# Locating a prescribed longitudinal speed of sound within a set of crystals of space group I4_1md

Out of 13 crystals of space group I4_1md, one is sought whose longitudinal speed of sound equals 7.66 km/s within 0.10 km/s. The longitudinal speed of sound is computed candidate by candidate with MACE-MPA-0 in MACE 0.3.16.

For each candidate the mean atomic mass is known in advance, as listed below.

```json
[
  {"candidate": "Ba2Te3", "mean atomic mass (u)": 131.49},
  {"candidate": "NbN", "mean atomic mass (u)": 53.46},
  {"candidate": "TaS", "mean atomic mass (u)": 106.50},
  {"candidate": "LaMgSi", "mean atomic mass (u)": 63.77},
  {"candidate": "NbP", "mean atomic mass (u)": 61.94},
  {"candidate": "HfVO4", "mean atomic mass (u)": 48.90},
  {"candidate": "TiRuO4", "mean atomic mass (u)": 35.49},
  {"candidate": "NbS", "mean atomic mass (u)": 62.48},
  {"candidate": "NbAs", "mean atomic mass (u)": 83.91},
  {"candidate": "VGeS4", "mean atomic mass (u)": 41.97},
  {"candidate": "IrWO4", "mean atomic mass (u)": 73.34},
  {"candidate": "VS", "mean atomic mass (u)": 41.50},
  {"candidate": "TiMoN", "mean atomic mass (u)": 52.61}
]
```

Earlier work on crystals of space group I4_1md links the mean atomic mass to the longitudinal speed of sound inversely. Where the mean atomic mass is higher, the longitudinal speed of sound mostly falls. This guides the selection. TiMoN is calculated first. The result is 7.06 km/s. The target lies above this value. The next crystal should have a lower mean atomic mass, and VS, at 41.50 u, is chosen. Its result is 7.28 km/s. Since the result is too low, a candidate with a lower mean atomic mass is chosen. TiRuO4 has a mean atomic mass of 35.49 u and gives 7.66 km/s. It meets the target of 7.66 km/s within the tolerance. The search ends after three runs.